It is asked at which biaxial strain in the (001) plane the mean nearest-neighbour distance of Al3Co (P4/mmm) reaches 2.5205 Å, within 0.0010 Å. The question is answered by calculations with PBEsol in VASP. The settings open to calculation are restricted to 0, +0.8, +1.6 and +2.4 %.

The search is begun at +1.6 %, where 2.5377 Å is obtained.

The value obtained so far is too high. Since stretching a crystal usually moves its atoms apart, the next run is made at +0.8 %, which gives 2.5290 Å.

A straight line through the last two runs reaches the target at about +0.02 %. The nearest available setting is 0 %, which gives 2.5200 Å.

This is within the tolerance, and the search ends.